We look for a crystal with a Debye temperature of 191 K, give or take 20 K, among 11 crystals of four elements. Each candidate is calculated in turn with PET-OMat-S in UPET.

For every candidate we already know the mean atomic mass, as listed below.

| candidate | structure | mean atomic mass (u) |
|---|---|---|
| Al8GaInP10 | Pm | 35.51 |
| HfTi2CrN4 | Cmmm | 47.78 |
| Ti2MoCN2 | I4mm | 38.62 |
| Zn2HgTe2Se | I-4m2 | 110.92 |
| TaMo2CN2 | P3m1 | 68.81 |
| MnFePdPt | Pmm2 | 103.07 |
| Mg2Fe3Co3C2 | P4mm | 41.70 |
| Cr4WMo3N8 | P-3m1 | 49.48 |
| SrHfSb2Te2 | P4mm | 127.47 |
| Ga2InSbP2 | Imm2 | 73.00 |
| Al2GaSbP2 | Imm2 | 51.23 |

In crystals of four elements, as earlier results show, the Debye temperature mostly decreases as the mean atomic mass becomes higher. This served as our guide in the search. Our first candidate, Ti2MoCN2, gives a Debye temperature of 730 K. The result is above the target. We therefore pick Zn2HgTe2Se, whose mean atomic mass is higher at 110.92 u, and obtain 192 K. That matches the target of 191 K, and the search stops after two runs.